# Target mean nearest-neighbour distance for Fe2O3 (R-3c): scan of biaxial strain in the (0001) plane

Sought: the biaxial strain in the (0001) plane at which Fe2O3 (R-3c) has a mean nearest-neighbour distance of 1.963 Å, within 0.002 Å. Calculations with r2SCAN in VASP 6.6.1. Only the settings 0, +1.5, +3 and +4.5 % are available for runs.

At 0 %: 1.920 Å.

The value so far is too low. Since stretching a crystal usually moves its atoms apart, the next setting is +1.5 %, which gives 1.933 Å.

By a straight line through the last two runs, the target lies at about +5.0 %. Run at +4.5 %, the nearest available: 1.962 Å.

That matches 1.963 Å within tolerance, and the search stops here, after three runs.